## Share of B replaced by In as a control parameter for the entropy at 298 K of BN (zinc blende)

The question addressed here is the share of B replaced by In needed for the entropy at 298 K of BN (zinc blende) to reach 10 J/(K·mol of atoms) within 1 J/(K·mol of atoms). It is answered by PBEsol calculations run in VASP 6.6.1. Calculations are available only at 0, 25, 50, 75 and 100 %.

The search starts at 75 %, where the result is 18 J/(K·mol of atoms). Since the result is too high and its dependence on the setting is not yet known, a second run follows at 25 %. It yields 10 J/(K·mol of atoms). This meets the target 10 J/(K·mol of atoms) within the tolerance, and no further run is needed.